### Searching among crystals that contain germanium for a given mean nearest-neighbour distance

Task: among 14 crystals that contain germanium, find one with a mean nearest-neighbour distance of 2.767 Å ± 0.030 Å. Each candidate is calculated separately with PET-OMat-S in UPET.

The table gives the known mean atomic mass of every candidate.

| candidate | mean atomic mass (u) |
|---|---|
| YGe2 (P6/mmm) | 78.06 |
| WSiGe (I4mm) | 94.85 |
| ZrSi2Ge2C (P3m1) | 50.78 |
| TaSi3Ge2C2 (Pm) | 54.31 |
| BaAlGe (I4_1md) | 78.98 |
| LaNi2Ge2 (Fmmm) | 80.31 |
| Sc2Ge2Te4Se (Cm) | 91.62 |
| Ta2SiGe4Pb (P-42m) | 110.96 |
| Al4GeC2 (R3m) | 29.23 |
| LaCeFe2Ge2 (P4mm) | 89.33 |
| Ni4SiGe (P-6m2) | 55.91 |
| Si4GeC5 (R3m) | 24.50 |
| Si3Ge (C2) | 39.22 |
| PtIr3Si3Ge (Pm) | 116.08 |

Earlier results for crystals that contain germanium show that those with a higher mean atomic mass mostly have a larger mean nearest-neighbour distance. This guides the choice of candidates.

The first candidate is BaAlGe, with a mean nearest-neighbour distance of 2.857 Å.

The value exceeds the target, so the next candidate has a lower mean atomic mass. YGe2, at 78.06 u, gives 2.778 Å.

That is the crystal sought. Search complete after two runs.